The target is a mean nearest-neighbour distance of 2.7660 Å for Mg2Si (antifluorite), with a tolerance of 0.0010 Å. The setting varied is strain along [001] under uniaxial stress, and each point is calculated with PET-OMat-S in UPET 0.3.1. Runs are restricted to -1.5, 0, +1.5 and +3 %, with no intermediate settings possible.

We start at 0 % and obtain 2.7567 Å.
The current value is too low. It is known that stretching a crystal usually moves its atoms apart. Accordingly, +3 % comes next and yields 2.7748 Å.
A straight line through the last two runs reaches the target at about +1.5 %. The nearest available setting is +1.5 %, which gives 2.7654 Å.
The tolerance is met, and the search concludes.